## Locating a given maximum gap near the Fermi level among point defects in crystals that contain zirconium

A search was made among 10 point defects in crystals that contain zirconium for a maximum gap near the Fermi level of 1.8 eV, within 0.1 eV, with each candidate calculated in turn using PBEsol in VASP 6.6.1. The table below gives the change in volume per atom of every candidate, as known from previous calculations.

| candidate | crystal structure | defect | change in volume (%) |
|---|---|---|---|
| ZrTi2Pb3O9 | Pm | 5.56% N | 0.20 |
| ZrHf2TiO8 | P-42m | Y-doped, cell of 24 atoms | 3.28 |
| ZrC | P6_3mc | Ga-doped, cell of 36 atoms | −1.06 |
| ZrSn3S8 | R-3m | 8.33% Ga | −1.04 |
| Zr3Ge3N8 | C2 | Al-doped, cell of 28 atoms | 0.31 |
| ZrHfTi2O8 | P2 | Nb-doped, cell of 24 atoms | 1.35 |
| ZrTi3O8 | Pm | Ga-doped, cell of 24 atoms | 0.79 |
| BaSrZr2O6 | Imm2 | 8.33% F | 0.97 |
| Zr3SiO8 | P-43m | Hf-doped, cell of 48 atoms | 1.71 |
| BaSrZrTiO6 | F-43m | Ta-doped, cell of 40 atoms | 1.30 |

Earlier work on point defects in crystals that contain zirconium had shown a general tendency for a larger change in volume per atom to accompany a larger maximum gap near the Fermi level, and the search followed this tendency.

The first calculation, for BaSrZr2O6 with 8.33% F, yielded 3.6 eV.

As the value exceeded the target, the next candidate was ZrSn3S8 with 8.33% Ga, whose change in volume per atom was smaller at −1.04 %. The result was 0.6 eV.

A straight line through the last two results put the target at a change in volume per atom of about −0.24 %. Of the candidates left, ZrTi2Pb3O9 with 5.56% N came nearest, at 0.20 %, and it gave 1.7 eV.

The value agreed with the target of 1.8 eV, so this crystal was taken as the one sought.